Calculations with rev-vdW-DF2 in VASP 6.6.1 were used to find the strain along [100] under uniaxial stress that brought the mean nearest-neighbour distance of Mg2GeSnO4 (Cm) to 2.0567 Å, within 0.0004 Å. Only the settings -3, -2, -1 and 0 % were available for runs.

A first calculation at -3 % gave 2.0626 Å.

The result of the first run, made at an end of the range of settings, was too high. That left only the settings on one side. -1 % was tried next and gave 2.0566 Å.

The result lay within the tolerance, so the search stopped there.